### Tuning the mean nearest-neighbour distance of Ga3InSe4 (P3m1) by varying the biaxial strain in the (0001) plane

Which biaxial strain in the (0001) plane brings the mean nearest-neighbour distance of Ga3InSe4 (P3m1) to 2.4806 Å within 0.0020 Å? r2SCAN+rVV10 runs in the unnamed code decide it. The settings are limited to -2, -1, 0, +1 and +2 %.

Start at 0 %, giving 2.4968 Å. So far the value is too high. It is known that stretching a crystal usually moves its atoms apart, so the next run uses -2 % and gives 2.4812 Å. The target of 2.4806 Å is met within tolerance, so the search stops here.